## Solving for biaxial strain in its plane: the maximum zone-centre phonon frequency without LO shift of ZnH2O2 (single layer)

For ZnH2O2 (single layer), we search for the biaxial strain in its plane at which the maximum zone-centre phonon frequency without LO shift equals 3858.25 cm⁻¹ within 0.40 cm⁻¹. All runs use r2SCAN in the unnamed plane-wave code. Runs are possible at 0, +0.5, +1 and +2 %, and at no other setting.

A first run at 0 % returns 3867.13 cm⁻¹. The run at the extreme setting returns a value above the target. This leaves settings on one side only, and the next candidate there is +0.5 %. It yields 3864.70 cm⁻¹. The linear estimate from the last two runs points to about +1.83 %. We run at +2 %, the closest available setting, and obtain 3858.25 cm⁻¹. This meets the target: at +2 %, the value is 3858.25 cm⁻¹, close enough to 3858.25 cm⁻¹ after three runs.